This search varies the pressure for ScSb (rock salt). The target is a Fermi velocity of 7.00 ×10⁵ m/s, give or take 0.02 ×10⁵ m/s. The calculations use PBEsol in VASP. Runs are possible only at 0, 1.5, 3 and 4.5 GPa.

At 0 GPa, the first run yields 6.86 ×10⁵ m/s. The first run sat at the edge of the available settings. Its value came out too low. All remaining candidates lie on one side, and 1.5 GPa is next. It yields 7.00 ×10⁵ m/s. The tolerance is met, so the search ends. It took two runs in total.